This section searches 12 films with (111) faces for a work function of 4.926 eV, with a tolerance of 0.050 eV. The calculations use PBE in VASP 6.6.1 and proceed candidate by candidate. Previous calculations supply the mean nearest-neighbour distance for all candidates. They are listed below.

```
candidate      crystal structure                     film  mean nearest-neighbour distance (Å)
PtSn2(111)              fluorite                   11.3 Å                                 2.79
ScPt3(111)            Cu3Au type                    9.2 Å                                 2.78
CeSn3(111)                     –   8 Å, Ce at the surface                                 3.28
Li2Zn3Cd(111)                  –  11 Å, Cd at the surface                                 2.66
LiPd3(111)            Cu3Au type                    9.0 Å                                 2.72
AlCu(111)                      –   8 Å, Al at the surface                                 2.57
CoSi2(111)              fluorite                   18.6 Å                                 2.31
Ni(111)                        –  12 Å, Ni at the surface                                 2.47
HfRh3(111)            Cu3Au type                    4.5 Å                                 2.65
In(111)                      bcc                    6.6 Å                                 3.21
FeNi3(111)            Cu3Au type                    4.1 Å                                 2.42
Ru(111)                      fcc                   13.2 Å                                 2.64
```

Among films with (111) faces, a larger mean nearest-neighbour distance has in earlier results mostly gone together with a smaller work function. The search draws on this tendency.

1. The first candidate is In(111). Its work function comes out as 3.827 eV.
2. The next candidate, AlCu(111), has a smaller mean nearest-neighbour distance of 2.57 Å, since the last result was too low. It gives 3.986 eV.
3. The value lies below the target. A smaller mean nearest-neighbour distance is called for, and CoSi2(111), at 2.31 Å, gives 5.098 eV.
4. A straight line through the last two results puts the target at a mean nearest-neighbour distance of about 2.35 Å. Among the remaining candidates, FeNi3(111) comes nearest with 2.42 Å, and it gives 4.957 eV.

With this result the target is met within the tolerance. This crystal is the answer, and the search took four runs.